The aim is to find the biaxial strain in the (001) plane that gives CoSn2 (I4/mcm) a mean nearest-neighbour distance of 2.7626 Å, to within 0.0020 Å. Runs with PET-OMat-S in UPET settle the question. Runs are available only at the following settings: -1.5, 0, +1.5 and +3 %.

The first calculation is done at +1.5 % and comes out at 2.7520 Å. At this point the value is too low. We know that stretching a crystal usually moves its atoms apart. Following that, the next choice is +3 %, and the result is 2.7626 Å. That falls within the tolerance, which completes the search in two runs.